We seek a crystal among 9 crystals that contain magnesium with a shear modulus of 23 GPa, within 2 GPa. The shear modulus is computed for one candidate at a time. The calculations use PET-OMAD-S in UPET 0.3.1.

The table gives the mean nearest-neighbour distance for each candidate. These values come from earlier calculations.

| candidate | structure | mean nearest-neighbour distance (Å) |
|---|---|---|
| CsKMgSe2 | P-4m2 | 2.9739 |
| Mg4TeSeS2 | Cmmm | 2.6929 |
| MgHf2ZnAl8N12 | Cm | 1.9104 |
| Mg2Cd4Te3Se3 | P3m1 | 2.6726 |
| MgAu2SnSe4 | C2/m | 2.6293 |
| Mg4CuBi2Sb3 | Pm | 2.7552 |
| MgSnTeSe | R3m | 2.8873 |
| MgZnW2O8 | P2 | 1.8782 |
| MgZn2CdS4 | P3m1 | 2.3622 |

Earlier results for crystals that contain magnesium show a pattern. Those with a larger mean nearest-neighbour distance mostly have a lower shear modulus. This guides the choice.

We start with Mg4CuBi2Sb3. The result is 6 GPa.

The value is too low. We choose MgAu2SnSe4, whose mean nearest-neighbour distance is smaller, at 2.6293 Å. It returns 15 GPa.

The value falls short of the target. We pick a smaller mean nearest-neighbour distance. MgHf2ZnAl8N12 has 1.9104 Å and yields 87 GPa.

The value is too high. We choose MgZn2CdS4, whose mean nearest-neighbour distance is larger, at 2.3622 Å. It returns 23 GPa.

This matches the target of 23 GPa. The crystal sought is found after four runs.